A search was made for the strain along [010] under uniaxial stress at which the volume per atom of Al2In2P3N (Pmm2) equals 19.65 Å³ to within 0.02 Å³, using PBEsol as implemented in the unnamed code. Only the settings -3, -1.5, 0, +1.5 and +3 % can be examined, as the runs are restricted to these values.

The value obtained at +1.5 %, the starting point, is 19.89 Å³. It is known that stretching a crystal usually gives it more volume. As the result so far was too high, the search continued with 0 %, yielding 19.77 Å³. A straight line through the last two results reaches the target at about −1.5 %. The nearest available setting is −1.5 %, which gives 19.65 Å³. That result falls within the tolerance, which brought the search to an end.